**Screening crystals of four elements by shear modulus**

Goal: among 13 crystals of four elements, find one with a shear modulus of 27 GPa, within 3 GPa. Shear modulus is calculated one candidate at a time with SevenNet-0 in SevenNet.

For each candidate, volume per atom is already known from earlier calculations:

```
candidate    structure  volume per atom (Å³)
YSc4Al2N7           Cm                  11.2
Zr3Co3SiGe2        P-6                  15.4
Al4In4P7N           Cm                  22.0
SiGeSn2O8           Pm                  10.7
GaInCu2O4         Imm2                  12.8
Al5CoNi3Cu        P4mm                  12.3
Ga5SbP2N2          R3m                  18.9
Zn2InAgS4        I-42m                  22.6
ZrHfNb2O8        P-4m2                  11.3
KNaAg2Se2           Cm                  28.0
Ba2ScTaO6       P4/mmm                  14.4
ZnGa4CdO8         C2/m                  11.3
NbSi2BiO8        I-4m2                  12.0
```

For crystals of four elements, a larger volume per atom has mostly gone with a lower shear modulus in earlier results. That trend steers the selection. Run 1, NbSi2BiO8: 54 GPa. Result too high. Next candidate Ba2ScTaO6, volume per atom 14.4 Å³, larger than before. Result 87 GPa. Ba2ScTaO6 breaks the rule of thumb. Other factors besides volume per atom matter here. Result too high. Next candidate Zn2InAgS4, volume per atom 22.6 Å³, larger than before. Result 21 GPa. Line through the last two results: volume per atom ≈ 21.9 Å³. Nearest candidate left is Al4In4P7N at 22.0 Å³. It gives 28 GPa. The result is close enough to 27 GPa, so this crystal is the one. Search finished.